We look for a formation energy of −1.8511 eV/atom, within 0.0600 eV/atom, among 15 crystals of space group P2_1/m. One crystal is calculated at a time. The method is rev-vdW-DF2, and the program is VASP 6.6.1. The table below lists the mean nearest-neighbour distance of each candidate. These values come from earlier calculations.

| candidate | mean nearest-neighbour distance (Å) |
|---|---|
| HfTiTeSe3 | 2.649 |
| WMoTe3Se | 2.640 |
| WMoSe3S | 2.476 |
| MoTeO6 | 1.837 |
| ReMoS4 | 2.394 |
| SnPb2O3 | 2.265 |
| MoSnO5 | 1.879 |
| GeSnSeS | 2.561 |
| ZrS3 | 2.349 |
| ZrTe3 | 2.921 |
| Sn3S2 | 2.702 |
| GeSnS2 | 2.520 |
| ZrSe3 | 2.571 |
| Sn3SO6 | 1.844 |
| WMoO6 | 1.788 |

Candidates are chosen with one trend in mind. In earlier results for crystals of space group P2_1/m, those with a larger mean nearest-neighbour distance mostly show a higher formation energy.

1. The search starts with WMoSe3S. The result is −0.7104 eV/atom.
2. The last result is too high. A smaller mean nearest-neighbour distance should help, so WMoO6 (1.788 Å) is calculated. It gives −2.1470 eV/atom.
3. A straight line through the last two results puts the target at a mean nearest-neighbour distance of about 1.930 Å. Of the crystals left, MoSnO5 comes nearest, with 1.879 Å. It gives −1.8750 eV/atom.

This crystal reaches −1.8511 eV/atom within the tolerance. The search stops here.